At what strain along [110] under uniaxial stress does the isotopically pure lattice thermal conductivity at 300 K of GaAs (zinc blende) reach 37.1 W/(m K), to within 0.1 W/(m K)? We answer this with calculations using PBEsol in GPAW. The calculations can be carried out only at the following settings: -2.4, -1.2, 0, +1.2 and +2.4 %.

At -2.4 % the calculation gives 37.8 W/(m K). The opening run, at an extreme setting, gave too high a value. That leaves settings on a single side. Next is 0 %, with a result of 37.0 W/(m K). We are within the tolerance, so the search is complete.